# Search over pressure for a target minimum direct gap in Sc2GaInO6 (P-6m2)

At which pressure does the minimum direct gap of Sc2GaInO6 (P-6m2) come to 3.28 eV, within 0.01 eV? r2SCAN+rVV10 calculations in VASP were used to find out. The geometries used were taken from prior relaxations with PBEsol. The available runs covered 0, 1.5, 3 and 6 GPa, and nothing in between or beyond.

The search started at 0 GPa, which gave 3.17 eV. Since the first run was already at the limit of the range and gave too low a value, the remaining settings all lay in one direction. 3 GPa was selected next. Result: 3.28 eV. This was within the tolerance, and the search ended after two runs.